This workflow searches 15 point defects in crystals that contain indium for a defect formation energy of 4.275 eV, accepting results within 0.200 eV. Each candidate is calculated in turn with SevenNet-0 in SevenNet 0.13.0. Values of outward shift of the neighbours from earlier calculations are available for all candidates:

```json
[
  {"candidate": "GaIn3SbP3", "crystal structure": "Pm", "defect": "Sb-on-In antisite (next to 3 P and 1 Sb), cell of 32 atoms", "mean outward shift of neighbours (Å)": 0.1},
  {"candidate": "AlInO3", "crystal structure": "C2/m", "defect": "In-on-Al antisite, cell of 30 atoms", "mean outward shift of neighbours (Å)": 0.2},
  {"candidate": "In2TeC", "crystal structure": "R3m", "defect": "In vacancy (3-fold site), −1% biaxial strain in the (0001) plane, cell of 27 atoms", "mean outward shift of neighbours (Å)": 0.5},
  {"candidate": "Mg2Ga3InO8", "crystal structure": "R-3m", "defect": "O vacancy (next to 2 Ga, 1 In and 1 Mg), cell of 27 atoms", "mean outward shift of neighbours (Å)": 0.0},
  {"candidate": "Sc4InN5", "crystal structure": "R-3m", "defect": "Sc vacancy (site 1 of 2), cell of 29 atoms", "mean outward shift of neighbours (Å)": 0.2},
  {"candidate": "Sc2InBiN4", "crystal structure": "P4/mmm", "defect": "Bi vacancy, cell of 31 atoms", "mean outward shift of neighbours (Å)": 0.1},
  {"candidate": "GaIn3Sb3As", "crystal structure": "Pmm2", "defect": "Ga vacancy, cell of 31 atoms", "mean outward shift of neighbours (Å)": -0.2},
  {"candidate": "LaIn3", "crystal structure": "Cu3Au type", "defect": "In-on-La antisite, cell of 32 atoms", "mean outward shift of neighbours (Å)": 0.0},
  {"candidate": "Al3In2As5", "crystal structure": "R3m", "defect": "As-on-Al antisite (site 3 of 3), cell of 30 atoms", "mean outward shift of neighbours (Å)": 0.1},
  {"candidate": "InBi2SbTe6", "crystal structure": "–", "defect": "Sb-on-Bi antisite (site 1 of 2), sheet, cell of 20 atoms", "mean outward shift of neighbours (Å)": 0.0},
  {"candidate": "AlIn5N6", "crystal structure": "R3", "defect": "In vacancy (site 1 of 3), cell of 23 atoms", "mean outward shift of neighbours (Å)": 0.3},
  {"candidate": "Al2Ga3InN6", "crystal structure": "P3m1", "defect": "In-on-N antisite (site 1 of 6), cell of 36 atoms", "mean outward shift of neighbours (Å)": 0.4},
  {"candidate": "YSc3InN5", "crystal structure": "Cm", "defect": "N vacancy (next to 1 In and 5 Sc), cell of 29 atoms", "mean outward shift of neighbours (Å)": 0.1},
  {"candidate": "InCuO2", "crystal structure": "P6_3/mmc", "defect": "In vacancy, cell of 31 atoms", "mean outward shift of neighbours (Å)": 0.2},
  {"candidate": "Sc3AlIn3N7", "crystal structure": "Cm", "defect": "N vacancy (next to 2 Al, 3 In and 1 Sc), cell of 27 atoms", "mean outward shift of neighbours (Å)": 0.0}
]
```

Earlier results for point defects in crystals that contain indium show that those with a larger outward shift of the neighbours mostly have a higher defect formation energy, and this guides the choice of the next candidate.

1. The first candidate is the In vacancy in AlIn5N6, with a calculated defect formation energy of 5.611 eV.
2. Too high. The next choice is the In-on-Al antisite in AlInO3, whose outward shift of the neighbours of 0.2 Å is smaller, and it yields 4.188 eV.

The value is close enough to 4.275 eV, so this is the crystal required.